Calculations with PBEsol in VASP 6.6.1 are used to determine the pressure at which the volume per atom of Li (bcc) equals 17.8 Å³, within a tolerance of 0.2 Å³. Each run must use one of the following settings: 0, 1, 2 and 3 GPa.

A first calculation is made at 0 GPa. The result is 20.1 Å³. The value obtained so far is too high. Since pressure lowers the volume per atom, the next run uses 2 GPa, which gives 17.8 Å³. This agrees with the target of 17.8 Å³ within the tolerance, which concludes the search after two runs.